We search 9 crystals that contain tin for a minimum direct gap of 1.1 eV, within 0.1 eV, with one PBE calculation in GPAW per candidate. Previously calculated formation energies of the candidates are given in the table below.

| candidate | structure | formation energy (eV/atom) |
|---|---|---|
| BaAg2SnSe4 | I222 | -0.7397 |
| Si2SnSe6 | C2 | -0.3005 |
| SrAl2SnO6 | R3 | -2.4704 |
| HfGe2SnO8 | I-4 | -2.0168 |
| K2SnBr6 | P2_1/c | -1.3007 |
| MgSnN2 | P-4m2 | -0.3120 |
| BaSnO2F2 | R3m | -2.3255 |
| GeSnO4 | I-4m2 | -1.5207 |
| ZnSnTeSe | P3m1 | -0.3263 |

Earlier results for crystals that contain tin show that those with a higher formation energy mostly have a smaller minimum direct gap, which guides the choice. We start with MgSnN2, whose minimum direct gap comes out as 0.8 eV. The value falls short of the target, so ZnSnTeSe, with a lower formation energy of -0.3263 eV/atom, comes next and gives 1.1 eV. It is thus the crystal sought, identified after two runs.